At which strain along [001] under uniaxial stress does the volume per atom of KLaTi2O6 (I-42m) come to 11.73 Å³, within 0.01 Å³? The question was answered with PBEsol calculations carried out in VASP. Runs are available at -1, 0, +1 and +2 % and at no other settings, which means the setting in question can only be one of these.

The initial run is made at +1 % and gives 11.78 Å³. It is known that stretching a crystal usually gives it more volume. With the current value too high, this pointed the search toward -1 %, and the run there gave 11.68 Å³. Drawing a straight line through the two most recent points puts the target at roughly 0.0 %, and the run at 0 %, the nearest available setting, yields 11.73 Å³. That is close enough to 11.73 Å³ to fall within the tolerance, and no further runs were needed.